# Finding the share of Hf replaced by Zr that gives a target band gap for Hf3Sn3N8 (R-3m)

The aim is the share of Hf replaced by Zr at which Hf3Sn3N8 (R-3m) has a band gap of 0.453 eV (tolerance 0.006 eV). Runs were done with SCAN in VASP 6.6.1. The input structures are PBEsol-relaxed. The setting can only take the values 0, 33.3, 66.7 and 100 %.

A first run at 0 % yields 0.540 eV.

Too high at the extreme setting means the remaining settings are all on one side. The next run uses 33.3 % and returns 0.490 eV.

A straight line through the last two runs hits the target at about 58 %. The nearest available setting is 66.7 %, which gives 0.451 eV.

The target was 0.453 eV, and this result is within the tolerance, which ends the search.